### Search over biaxial strain in the (001) plane for a given volume per atom of InP (zinc blende)

For InP (zinc blende), we look for the biaxial strain in the (001) plane at which the volume per atom equals 26.161 Å³ within a tolerance of 0.020 Å³. The answer is found by running PBE calculations in GPAW at several settings. Calculations in this data set can be run only at -1, -0.5, 0, +0.5 and +1 %, and no intermediate settings are available.

A first calculation at 0 % returns 26.288 Å³. The result up to here was too high. Given that stretching a crystal usually gives it more volume, the appropriate next setting was -0.5 %, and it gave 26.163 Å³. This meets the target of 26.161 Å³ within the tolerance, and the search stopped after two runs in total.